The task is to find, among 13 crystals of space group P4/mmm, one with a bulk modulus of 174 GPa, give or take 5 GPa. Candidates are calculated one by one with MACE-MPA-0 in MACE. For each candidate, the mean nearest-neighbour distance has already been calculated. Those values are as follows.

| candidate | mean nearest-neighbour distance (Å) |
|---|---|
| InCuPt2 | 2.790 |
| Al2Ir | 2.552 |
| Ti2FeSnC | 2.187 |
| Sc2PN | 2.482 |
| V3Zn8Pd | 2.713 |
| NaLi2TlTe3 | 2.986 |
| Mn3Cu5Ag2 | 2.637 |
| Cu5Ag | 2.569 |
| Ni4Cu5Pt | 2.476 |
| SrMgS2 | 2.862 |
| Cr5Mo3 | 2.574 |
| In5Ag | 3.178 |
| KLaHf2O6 | 2.220 |

The choice is guided by what earlier results show for crystals of space group P4/mmm: those with a larger mean nearest-neighbour distance mostly have a lower bulk modulus.

The first candidate is SrMgS2, with a bulk modulus of 56 GPa. Since the value is below the target, a crystal with a smaller mean nearest-neighbour distance comes next. Ni4Cu5Pt, whose mean nearest-neighbour distance is 2.476 Å, yields 163 GPa. The last result is too low. Going to a smaller mean nearest-neighbour distance means KLaHf2O6, with 2.220 Å, and its result is 172 GPa. That settles it: this is the crystal that meets the target of 174 GPa.